We determine the pressure at which the change in volume per atom of Al2CoRu (Heusler) reaches -2.6 %, within 0.3 %, using PBE calculations in VASP. Calculations are available only at 5, 10, 15 and 20 GPa.

At 10 GPa, the first calculation yields -4.6 %.

With the value too low and only one point available, the direction is unclear. A second run at 5 GPa gives -2.5 %. The result meets the target of -2.6 % within the tolerance, ending the search after two runs.